The question addressed here is which of 8 films with (0001) faces has a surface energy of 1.7 J/m², within 0.1 J/m². The surface energy is calculated with PET-OMAD-S in UPET, one candidate at a time. Earlier calculations provide the mean nearest-neighbour distance for each candidate, as given in the following table.

| candidate | crystal structure | film | mean nearest-neighbour distance (Å) |
|---|---|---|---|
| Pb(0001) | hcp | 14.6 Å | 3.4107 |
| Tl3Pb(0001) | P6_3/mmc | 5.6 Å | 3.3861 |
| GaRu3(0001) | P6_3/mmc | 8.6 Å | 2.6054 |
| ScSn3(0001) | P6_3/mmc | 8.4 Å | 3.0461 |
| Ag(0001) | R-3m | 14.0 Å | 2.8558 |
| TaSi2(0001) | P6_222 | 8.8 Å | 2.5524 |
| TaGe2(0001) | P6_222 | 4.5 Å | 2.6011 |
| ZnPd3(0001) | P6_3/mmc | 4.5 Å | 2.6330 |

The choice is guided by earlier results for films with (0001) faces, in which those with a larger mean nearest-neighbour distance mostly have a lower surface energy.

Starting with Ag(0001), the calculation gives a surface energy of 1.0 J/m². As the value falls short of the target, the next candidate is chosen with a smaller mean nearest-neighbour distance. This is TaGe2(0001) (2.6011 Å), which yields 1.7 J/m². The search is complete, since this crystal meets the target, 1.7 J/m².